Selecting a crystal by effective electron mass from crystals of four elements

Which of 11 crystals of four elements has an effective electron mass of 0.396 mₑ, within 0.020 mₑ? The effective electron mass is calculated with PBEsol in SIESTA, one candidate at a time. Before these calculations, the structures had been relaxed with PBE. The table gives the minimum direct gap of the candidates, known from earlier calculations.

```json
[
  {"candidate": "LaYGa2O6", "structure": "P4/mmm", "minimum direct gap (eV)": 3.065},
  {"candidate": "YSc3InN5", "structure": "R3m", "minimum direct gap (eV)": 1.289},
  {"candidate": "HfTiPb2O6", "structure": "P4mm", "minimum direct gap (eV)": 2.132},
  {"candidate": "Y3Al3In2N8", "structure": "Pm", "minimum direct gap (eV)": 1.351},
  {"candidate": "Al2Ga4As3P3", "structure": "Cm", "minimum direct gap (eV)": 1.010},
  {"candidate": "YAlGaN3", "structure": "Imm2", "minimum direct gap (eV)": 1.324},
  {"candidate": "LaYAl2O6", "structure": "P-3m1", "minimum direct gap (eV)": 3.505},
  {"candidate": "Sc2AlInO6", "structure": "R3", "minimum direct gap (eV)": 3.748},
  {"candidate": "Zn7HgSe4S4", "structure": "Pm", "minimum direct gap (eV)": 1.125},
  {"candidate": "Zn4CdSeS4", "structure": "R3m", "minimum direct gap (eV)": 0.727},
  {"candidate": "Sr2TaAlO6", "structure": "P4/mmm", "minimum direct gap (eV)": 1.602}
]
```

For crystals of four elements, earlier results link a larger minimum direct gap to a larger effective electron mass in most cases. The choice of the next candidate follows this trend.

1. The search starts with Zn7HgSe4S4, which gives 0.111 mₑ.
2. Too low, so the search moves to a larger minimum direct gap. The choice is HfTiPb2O6, with 2.132 eV, which gives 0.821 mₑ.
3. The last two results, joined by a straight line, call for a minimum direct gap near 1.529 eV. Among those left, Sr2TaAlO6 (1.602 eV) is closest. It gives 0.404 mₑ.

This is the crystal that was looked for, and the search stops here.